For Ni2P (P-62m), the strain along [0001] under uniaxial stress is sought at which the mean nearest-neighbour distance comes to 2.260 Å, within 0.001 Å. Each run is a calculation with MACE-MPA-0 in MACE. The set of settings at which calculations were possible is limited to -3.6, -2.4, -1.2 and 0 %.

The starting point is 0 %, for which the calculation returns 2.249 Å.
A value that is too low at an extreme setting leaves only one direction open. Accordingly, -1.2 % was examined next, and it gave 2.254 Å.
A linear estimate from the last two runs places the target near -2.6 %. The closest setting that can be used is -2.4 %, and there the value is 2.258 Å.
The change was in the right direction but insufficient. Continuing in the same direction, a calculation at -3.6 % gives 2.263 Å.
No available setting meets the target. The target of 2.260 Å lies between the results for the neighbouring settings -3.6 % and -2.4 %, yet neither result falls within the tolerance. The closer of the two is -2.4 %, with 2.258 Å. Linear interpolation between them reaches the target at approximately -2.9 %.

The runs described above are collected in the following table, in the order in which they were carried out.

| strain (%) | mean nearest-neighbour distance (Å) |
|---|---|
| 0 | 2.249 |
| -1.2 | 2.254 |
| -2.4 | 2.258 |
| -3.6 | 2.263 |